The task in this entry is to find the pressure at which the elastic constant C11 of Cu (fcc) comes to 210.9 GPa, with a tolerance of 2.0 GPa. I use PET-OMAD-S in UPET 0.3.1. For this question I am restricted to runs at 0, 1.5, 3, 4.5 and 6 GPa.

The run at 0 GPa comes first and gives 185.3 GPa.

I began at an extreme setting, and the value came out too low. That leaves the settings on a single side, and of these I take 3 GPa next. The result is 201.9 GPa.

The linear estimate through the last two points is 4.6 GPa. Taking the nearest available setting, 4.5 GPa, I obtain 211.6 GPa.

This meets the target of 210.9 GPa within the tolerance, so no further run is needed.